The share of Pt replaced by Au that gives Pt (fcc) a chosen density

The task is to find the share of Pt replaced by Au that brings the density of Pt (fcc) to 18.9 g/cm³, within 0.1 g/cm³. Each run uses EAM in LAMMPS 22 Jul 2025. Only the settings 0, 25, 75 and 100 % are available for this search.

Starting at 100 %, the calculation gives 18.3 g/cm³. The first result, from a setting at the end of the range, lies below the target. The remaining settings all lie on one side, and the search picks 25 % from them. This run returns 20.1 g/cm³. The last two runs, joined by a straight line, point to about 75 %. The search takes 75 %, the nearest available, and obtains 18.9 g/cm³. With this result inside the tolerance, the search concludes after three runs.

The table that follows collects the runs described above in chronological order.

```json
[
  {"share replaced (%)": 100, "density (g/cm³)": 18.3},
  {"share replaced (%)": 25, "density (g/cm³)": 20.1},
  {"share replaced (%)": 75, "density (g/cm³)": 18.9}
]
```